The minimum direct gap of KBe2BO3F2 (R32) was to be brought to 11.798 eV, within 0.100 eV, by choice of the pressure. The runs used G0W0@PBE in VASP. These calculations used structures relaxed previously with PBEsol. Runs were possible only at the following settings: 0, 5, 10, 15 and 20 GPa.

The first run, at 0 GPa, gave 9.270 eV.

After the first run at an extreme setting gave a value that was too low, the search was limited to settings on one side. The result for 10 GPa was 11.369 eV.

The last step had gone the right way but not far enough, so the next run was made further on, at 15 GPa. It gave 11.843 eV.

Target met: 11.843 eV at 15 GPa, after three runs.

Interpolating between the runs gave about 14.53 GPa for exactly 11.798 eV.